The maximum atomic spin moment of FeCoB (Ima2) was to be brought to 1.985 μB, within 0.008 μB, by choice of the biaxial strain in the (001) plane. The runs used PBEsol in Quantum ESPRESSO 7.5. No runs were possible between or beyond the listed settings, which were -1.5, 0, +1.5 and +3 %.

At −1.5 %, the first run gave 1.916 μB. With the first run already at the end of the available settings and its result too low, only one side was left to search. The run at +1.5 % followed and gave 2.002 μB. With the target between the values at −1.5 % and +1.5 %, the next run was placed at 0 %. It gave 1.964 μB. Results for 0 % and +1.5 %, neighbouring settings, fell on either side of 1.985 μB, both outside the tolerance, so no setting was found. The result for +1.5 %, 2.002 μB, was the closest. On a straight line between the two results the target would be reached at about +0.8 %.

The following table lists the runs in the order they were made.

\begin{tabular}{lr}
\hline
strain (\%) & max. spin moment of an atom (μB) \\
\hline
-1.5 & 1.916 \\
1.5 & 2.002 \\
0 & 1.964 \\
\hline
\end{tabular}